Matching a target elastic constant C12 within a set of crystals with the bcc structure

Which of 13 crystals with the bcc structure has an elastic constant C12 of 50.2 GPa, within 8.0 GPa? Candidates are calculated one after another with PBE, run in VASP. Earlier calculations give the following values of mean nearest-neighbour distance for the candidates.

| candidate | mean nearest-neighbour distance (Å) |
|---|---|
| In | 3.306 |
| Au | 2.860 |
| Ca | 3.796 |
| K | 4.570 |
| Pd | 2.717 |
| Ba | 4.344 |
| Ta | 2.874 |
| Co | 2.429 |
| Rb | 4.903 |
| Cr | 2.455 |
| Ru | 2.644 |
| Tl | 3.442 |
| Mg | 3.097 |

Previous results for crystals with the bcc structure indicate that a larger mean nearest-neighbour distance mostly comes with a lower elastic constant C12. Candidates were chosen with this in mind. Tl is calculated first. Its elastic constant C12 comes out as 24.6 GPa. The result is too low, so a crystal with a smaller mean nearest-neighbour distance is taken next: In, with 3.306 Å. It gives 34.5 GPa. Since the last value falls short of the target, a candidate with a smaller mean nearest-neighbour distance is chosen. Mg (3.097 Å) gives 36.4 GPa. The value lies below the target. A smaller mean nearest-neighbour distance is therefore sought, and Ta, at 2.874 Å, gives 161.9 GPa. Between 2.874 Å and 3.097 Å is where the mean nearest-neighbour distance of the wanted crystal is expected to lie, according to the results obtained and the rule followed. No untried candidate is found there, so the search is ended without a match. Of the crystals computed, Mg came closest, at 36.4 GPa. In total, four runs were made.